The search covers 12 crystals of space group C2 that contain ruthenium. The goal is a mean nearest-neighbour distance of 2.5483 Å, within 0.0100 Å. One by one, candidates get a PBEsol calculation in VASP. Here are the candidates with their mean atomic mass, which is already known.

```json
[
  {"candidate": "Co4RuMo3", "mean atomic mass (u)": 78.08},
  {"candidate": "Al3GaRu2", "mean atomic mass (u)": 58.80},
  {"candidate": "Ta4Ru3Os", "mean atomic mass (u)": 152.16},
  {"candidate": "Ta4RuOs3", "mean atomic mass (u)": 174.44},
  {"candidate": "CoRu4Mo3", "mean atomic mass (u)": 93.88},
  {"candidate": "Na4IrRuO6", "mean atomic mass (u)": 40.10},
  {"candidate": "Co4Rh3Ru5", "mean atomic mass (u)": 87.48},
  {"candidate": "Ti2RuSeS2", "mean atomic mass (u)": 56.65},
  {"candidate": "RuMo", "mean atomic mass (u)": 98.51},
  {"candidate": "AlGa3Ru2", "mean atomic mass (u)": 73.05},
  {"candidate": "Ni2Pt2RhRu", "mean atomic mass (u)": 118.59},
  {"candidate": "Al8Cu3Ru", "mean atomic mass (u)": 42.30}
]
```

Among crystals of space group C2 that contain ruthenium, a higher mean atomic mass mostly goes with a larger mean nearest-neighbour distance, according to earlier results. The search uses this to pick the next candidate.

The first candidate is Ta4RuOs3. Its mean nearest-neighbour distance comes out at 2.6823 Å. Too high. Ta4Ru3Os has a lower mean atomic mass, namely 152.16 u, so it comes next. It gives 2.6737 Å. To bring the value down, we need a lower mean atomic mass. RuMo has 98.51 u and gives 2.6407 Å. That is too high. So the next crystal should have a lower mean atomic mass. We pick AlGa3Ru2, with 73.05 u. It gives 2.5552 Å. This crystal is the one that was sought, and the search stops.